Tuning the band gap of Ta3NbO10 (Cm) by biaxial strain in the (001) plane

To establish the biaxial strain in the (001) plane at which the band gap of Ta3NbO10 (Cm) equaled 2.577 eV to within 0.020 eV, a series of r2SCAN calculations was run in VASP 6.6.1. Only the settings -1.6, -0.8, 0, +0.8 and +1.6 % were available for the calculations.

The starting point was +1.6 %, with a result of 2.224 eV.
An extreme setting was used first, and its result was too low. This left settings on one side only. Of these, 0 % was calculated next, with a result of 2.359 eV.
Continuing in the same direction beyond the last setting, a run at -0.8 % gave 2.571 eV.
With this value within the tolerance, the search ended.